Which of the crystals of space group P4/mmm that contain tellurium has the wanted density

This search looks among 11 crystals of space group P4/mmm that contain tellurium for one with a density of 7.089 g/cm³, within 0.080 g/cm³. Candidates are calculated one by one with rev-vdW-DF2 in CP2K. All candidates have a known mean atomic mass. The table gives these values.

\begin{tabular}{lr}
\hline
candidate & mean atomic mass (u) \\
\hline
SnPbTe2 & 145.3 \\
LaPbTe2 & 150.3 \\
Ba2CuTeO2 & 83.0 \\
Sn2TeS & 99.3 \\
Cd2TeSe & 107.8 \\
Ge2TeS & 76.2 \\
SnPbTeSe & 133.1 \\
Cd2TeS & 96.1 \\
Sr2TeS & 83.7 \\
NaLiSc2Te4 & 78.8 \\
Pb2TeSe & 155.2 \\
\hline
\end{tabular}

For crystals of space group P4/mmm that contain tellurium, earlier results link the mean atomic mass and the density. A higher mean atomic mass mostly means a higher density. The choice of candidates follows this rule.

1. For Pb2TeSe, the first candidate, the calculated density is 7.734 g/cm³.
2. The value exceeds the target. SnPbTeSe, whose mean atomic mass is lower at 133.1 u, is calculated next. It gives 6.850 g/cm³.
3. By a linear estimate, the target needs a mean atomic mass of about 139.1 u. Among the remaining crystals, SnPbTe2 is closest at 145.3 u. Its result is 6.931 g/cm³.
4. The value falls short of the target. LaPbTe2, whose mean atomic mass is higher at 150.3 u, is calculated next. It gives 7.065 g/cm³.

This matches the target of 7.089 g/cm³. The search stops with this crystal.